Question: at which strain along [1-100] under uniaxial stress does the volume per atom of SnS2 (R-3m) reach 23.68 Å³, within 0.02 Å³? Answered with optB88-vdW calculations in SIESTA. Runs are limited to 0, +1.5, +3 and +4.5 %.

First run at 0 %: 23.46 Å³. The value so far is too low. Since stretching a crystal usually gives it more volume, the next setting is +3 %, which gives 23.69 Å³. That lies close enough to the target of 23.68 Å³, and the search stops here after two runs. Exactly 23.68 Å³ corresponds to about +2.87 %, by interpolation.